Using VASP at the r2SCAN level, we searched for the biaxial strain in the (100) plane giving Na2CO3 (C2/m) a minimum direct gap of 4.56 eV, within 0.01 eV. Relaxation of the structures had been done with PBE ahead of these runs. Only 0, +1.2, +2.4 and +3.6 % can be used as settings for the runs.

Starting at +3.6 %, we obtain 4.34 eV. The opening run used the end setting and fell short. Only one side of the range is left to try, so the next run uses +1.2 %, giving 4.50 eV. Linearly, the target should lie near +0.3 %. The closest setting available is 0 %, and it gives 4.57 eV. That falls within the tolerance, which ends the search after three runs.